**Steering the minimum direct gap of MoTe2 (P6_3/mmc) with the strain along [11-20] under uniaxial stress**

The goal is to find the strain along [11-20] under uniaxial stress at which the minimum direct gap of MoTe2 (P6_3/mmc) comes to 0.96 eV, give or take 0.01 eV. The tool for this is LDA, run in FLEUR MaX-R8.1. A separate method, r2SCAN+rVV10, was used to relax the structures first. The calculations could be run only at -2, -1, 0, +1 and +2 %.

At 0 %, the first calculation yields 0.99 eV. So far the value is too high. To learn which way to move, we also run at -2 %. That gives 1.05 eV. Drawing a straight line through the last two results points to about +1.0 %. The closest setting we can use is +1 %. It gives 0.96 eV. This meets the target closely enough, and the search ends.